Screening crystals that contain aluminium for a target mean nearest-neighbour distance

Using Quantum ESPRESSO 7.5 with PBEsol, we screen 12 crystals that contain aluminium one by one for a mean nearest-neighbour distance of 2.1742 Å within 0.0300 Å. The mean atomic mass, already known, is listed for each candidate:

| candidate | mean atomic mass (u) |
|---|---|
| Sc3AlPb (Pm-3m) | 74 |
| VAlS3 (R32) | 35 |
| YAlAg2 (Heusler) | 83 |
| AlGa3As2N2 (Cmm2) | 52 |
| Sc3Al2N5 (R-3m) | 26 |
| AlGa2InS6 (R3) | 47 |
| Hf3Ti3Al2Au (Amm2) | 103 |
| Al5Ni2Cu2Rh (Cm) | 48 |
| ScVAlAs (Pm) | 49 |
| AlGa3SbP3 (R3m) | 56 |
| AlGaIn2As4 (Pmm2) | 78 |
| Al3BN4 (P6_3mc) | 18 |

Among crystals that contain aluminium, a higher mean atomic mass has mostly gone with a larger mean nearest-neighbour distance in earlier results, and this guides the search.

For ScVAlAs, the first candidate, the mean nearest-neighbour distance is 2.5605 Å.

This is too high, so a crystal with a lower mean atomic mass follows: Al3BN4 (18 u), giving 1.6998 Å.

The linear estimate is a mean atomic mass of about 35 u. VAlS3, whose mean atomic mass is 35 u, comes nearest and gives 2.3777 Å.

Linear estimation suggests a mean atomic mass of about 30 u. Among those left, Sc3Al2N5 (26 u) is closest, with a result of 2.1364 Å.

No untried candidate has a mean atomic mass between 26 u and 35 u, the interval implied by the results so far and by the rule guiding the search. The search therefore ends without a match. The closest result is 2.1364 Å, for Sc3Al2N5.